We determine, through calculations with PBEsol in VASP, the biaxial strain in the (0001) plane at which the minimum optical phonon frequency of MgZnO2 (R-3m) equals 174 cm⁻¹ within 1 cm⁻¹. Only the settings -4.5, -3, -1.5 and 0 % were available for the calculations, and any answer must be drawn from them.

We begin at -4.5 %, which yields 178 cm⁻¹. With the first run at a limit of the range and its value too high, the search could move in one direction only. It turned next to -1.5 %, and the result was 171 cm⁻¹. A linear estimate from the last two runs points to about -2.8 %, so we run at -3 %, the closest available setting, and obtain 174 cm⁻¹. This lies within the tolerance, so the search ends here.